I looked for the biaxial strain in the (0001) plane that brings the effective hole mass of Mo2SeS3 (P3m1) to 1.037 mₑ, within 0.020 mₑ, using PBEsol in GPAW 26.7.0 and trying one setting after another. The crystal structures themselves had been relaxed beforehand with PBE+D3(BJ). The settings open to us are -3, -1.5, 0 and +1.5 %, and no other values can be run.

My starting point was 0 %, and the result there was 0.784 mₑ. The value was too low. A single run says nothing about the direction, so the second run went to +1.5 %, where the result was 0.706 mₑ.

Moving to the other side, to -1.5 %, was the next step, since the last one had gone the wrong way. The result there was 0.892 mₑ. On a straight line through the previous two points the target falls at about -3.8 %. Taking the nearest setting, -3 %, gave 1.045 mₑ. Since this lies within the tolerance, the search was complete after four runs.

To keep things in one place, I have collected all of those runs below, in the order they were made.

| strain (%) | hole mass (mₑ) |
|---|---|
| 0 | 0.784 |
| 1.5 | 0.706 |
| -1.5 | 0.892 |
| -3 | 1.045 |